# The transverse speed of sound of crystals that contain nitrogen: a search for a target value

Our goal is a transverse speed of sound of 3.7 km/s, within 0.1 km/s, and the candidates are 11 crystals that contain nitrogen. Each is calculated separately with PET-OMat-S using UPET.

The following table gives the known mean atomic mass of each candidate.

| candidate | structure | mean atomic mass (u) |
|---|---|---|
| TiNb2N3 | P4/mmm | 46 |
| ZrHfTi2N2 | Cmmm | 66 |
| HfV5N6 | P-6m2 | 43 |
| AlGaAsN | I2_12_12_1 | 46 |
| ZrCrCN | P4/mmm | 42 |
| Ta7NbN8 | P-6m2 | 92 |
| NbVN2 | Fdd2 | 43 |
| HfNb2WN4 | P2/m | 76 |
| HfW5N6 | C2/m | 98 |
| Mg4Si3GeN8 | P1 | 23 |
| Nb4V2C3N3 | P3m1 | 46 |

The choice of candidates is guided by what earlier results show for crystals that contain nitrogen, namely that those with a higher mean atomic mass mostly have a lower transverse speed of sound. The search begins with HfV5N6, which yields 4.4 km/s. Because the last value is too high, the next candidate should have a higher mean atomic mass. ZrHfTi2N2, at 66 u, is chosen and yields 3.4 km/s. The result falls short of the target. We therefore choose TiNb2N3, with its lower mean atomic mass of 46 u, and the calculation gives 3.8 km/s. With that, the search is over, since this crystal matches the target within the tolerance after three runs.